This section finds the biaxial strain in the (001) plane that gives Ni3Pt (Cu3Au type) a volume per atom of 11.81 Å³, within 0.01 Å³. All runs used r2SCAN+rVV10 as implemented in the unnamed plane-wave code. Only 0, +0.5, +1 and +1.5 % are available as settings for the runs.

The first run, at 0 %, gives 11.76 Å³. The current result is too low. Because stretching a crystal usually gives it more volume, the search moved to +0.5 %, which gave 11.81 Å³. The target was 11.81 Å³, and this result is within the tolerance. The search ended after two runs.